We ask at which biaxial strain in the (001) plane the band gap of ScNbPb2O6 (Amm2) reaches 2.438 eV within 0.008 eV, and answer this with PBEsol calculations in GPAW with local orbitals. We compute this quantity only at -2, -1, 0, +1 and +2 %.

A first calculation at 0 % gives 2.508 eV. A second run at -1 % gives 2.462 eV. It is needed because the first value is too high and one run does not show which way to move. Moving further, to -2 %, gives 2.422 eV, as the previous step went the right way but stopped short of the target. The neighbouring settings -2 % and -1 % bracket the target of 2.438 eV, yet both results lie outside the tolerance. Setting -2 % comes closest at 2.422 eV. Linear interpolation between the two places the target near -1.6 %.

The table below lists all runs described above in the order in which we performed them.

\begin{tabular}{lr}
\hline
strain (\%) & band gap (eV) \\
\hline
0 & 2.508 \\
-1 & 2.462 \\
-2 & 2.422 \\
\hline
\end{tabular}